**Finding the pressure that gives NaLaTi2O6 (I-42m) a desired mean nearest-neighbour distance**

To find out which pressure gives NaLaTi2O6 (I-42m) a mean nearest-neighbour distance of 2.040 Å, within 0.001 Å, we carry out a series of PBEsol calculations in VASP. Calculations are available only at the following settings: 0, 2, 4 and 8 GPa.

At 0 GPa, the first run gives 2.055 Å. The value so far is too high. Since pressure usually brings the atoms closer together, the next setting to try is 4 GPa, which gives 2.040 Å. Since this agrees with 2.040 Å within the tolerance, the search is complete after two runs.